We want the share of As replaced by Bi at which AlAs (zinc blende) has a lattice parameter a of 5.619 Å. A deviation of up to 0.008 Å is acceptable. The calculations use GFN1-xTB in tblite. Only the settings 0, 3.7, 6.25 and 12.5 % are open to us.

The starting point is 12.5 %. There the value is 5.734 Å. The search starts at the edge of the range of settings. That first value is already too high. So every remaining candidate lies on one side. Next comes 6.25 %. The result is 5.648 Å. A linear estimate from the last two runs points to about 4.1 %. The closest setting we can use is 3.7 %. The result there is 5.620 Å. That result is close enough to the target of 5.619 Å. The search stops here.

The runs above are summarized in the table below. They appear in the order in which they were made.

```
share replaced (%)  a (Å)
12.5                5.734
6.25                5.648
3.7                 5.620
```